# Finding the strain along [0001] under uniaxial stress that gives In7As2P5 (R3m) its wanted band gap

Calculations with WC in SIESTA tell us at which strain along [0001] under uniaxial stress the band gap of In7As2P5 (R3m) equals 0.37 eV within 0.01 eV. PBEsol provides the relaxed crystal structures that these calculations start from. The available runs use -2.4, -1.2, 0 and +1.2 %, and nothing lies in between.

We start at 0 % and obtain 0.24 eV.

The result lies below the target, and one run leaves the direction open. We therefore calculate at +1.2 % and find 0.15 eV.

Drawing a straight line through the last two results, we expect the target at about -1.7 %. The closest setting we can use is -1.2 %, which yields 0.32 eV.

A linear estimate gives about -1.9 %. Since -2.4 % is the nearest available setting, we run it and get 0.37 eV.

That is close enough to the target of 0.37 eV, and the search ends here.